**A prescribed volume per atom for Cu3AuSn4 (P2/m) and the strain along [100] under uniaxial stress required to reach it**

The following question is considered: at which strain along [100] under uniaxial stress is a volume per atom of 19.260 Å³ obtained for Cu3AuSn4 (P2/m), within 0.020 Å³? It is answered by calculations with PBEsol in GPAW. The settings open to calculation are restricted to -1.5, 0, +1.5 and +3 %.

The first run, at 0 %, gives 19.394 Å³. Because the current result is too high and stretching a crystal usually gives it more volume, the search proceeds to −1.5 %. The value found there is 19.259 Å³. Since this falls within the tolerance, the search is complete, two runs having been made.